**Finding the pressure that gives GaCuO2 (R-3m) the wanted mean nearest-neighbour distance**

We seek the pressure at which GaCuO2 (R-3m) attains a mean nearest-neighbour distance of 1.871 Å to within 0.001 Å, determining it through PBEsol calculations in the unnamed plane-wave code. Only the settings 0, 2.5, 5, 7.5 and 10 GPa are accessible to the calculations, which restricts the comparison to these points.

The first run, at 0 GPa, gives 1.878 Å. The result so far was too high, and since pressure usually brings the atoms closer together, the next run used 5 GPa, which gave 1.864 Å. On a linear estimate the target lies at about 2.5 GPa, and at 2.5 GPa, the nearest setting available, one obtains 1.871 Å. The result is therefore close enough to the target, and the search concluded after three runs.

The following table gathers all of the runs just described, kept in their original sequence.

```
pressure (GPa)	mean nearest-neighbour distance (Å)
0	1.878
5	1.864
2.5	1.871
```